Finding the share of N replaced by O that gives Al2Ga3N5 (Cm) a set lattice parameter c

Task: find the share of N replaced by O at which Al2Ga3N5 (Cm) has a lattice parameter c of 7.74 Å ± 0.01 Å, using PET-OMAD-S in UPET 0.3.1. No setting other than 0, 6.67, 10 and 20 % can be run.

The first run, at 6.67 %, gives 7.72 Å.
The value falls short of the target. To find the direction, a second run is made at 20 %. It gives 8.12 Å.
With the target bracketed by 6.67 % and 20 %, the next setting is 10 %, which gives 7.74 Å.
The result is close enough to 7.74 Å, and the search ends here.